# The share of Mg replaced by Zn at which MgO (rock salt) reaches a target maximum zone-centre vibration frequency

We determine the share of Mg replaced by Zn for which the maximum zone-centre vibration frequency of MgO (rock salt) equals 528.38 cm⁻¹ within 5.00 cm⁻¹, and we do so by running PBE calculations in Quantum ESPRESSO 7.5. We can only run the calculations at 0, 25, 50, 75 and 100 %.

At 25 %, our first run yields 501.58 cm⁻¹. We are below the target but cannot yet tell which way to go, so we run at 0 % as well. This gives 528.13 cm⁻¹. The result falls within the tolerance, so no further run is needed.